Among 12 crystals of space group P3m1 that contain hydrogen, the aim is to find one whose Debye temperature equals 353 K to within 7 K. Candidates are calculated one after another with PBEsol in Quantum ESPRESSO 7.5. The candidates and their known mean atomic mass are listed in the table below.

```
candidate	mean atomic mass (u)
BaAlSiH	48.4
BaGaSnH	81.7
SrGaSnH	69.3
SrAlGeH	47.1
SrGaSiH	46.6
BaGaGeH	70.2
CaGaSiH	34.7
CaAlSiH	24.0
SrAlSiH	35.9
CaGaGeH	45.9
SrGaGeH	57.7
BaAlGeH	59.5
```

Within crystals of space group P3m1 that contain hydrogen, earlier results link a higher mean atomic mass to a smaller value of Debye temperature in most cases. The candidates are chosen accordingly.

1. For CaGaSiH, the first candidate, the calculation gives 464 K.
2. Too high a value calls for a higher mean atomic mass, so BaAlGeH (59.5 u) follows. It gives 346 K.

This crystal matches the target 353 K, so the search stops here after two runs.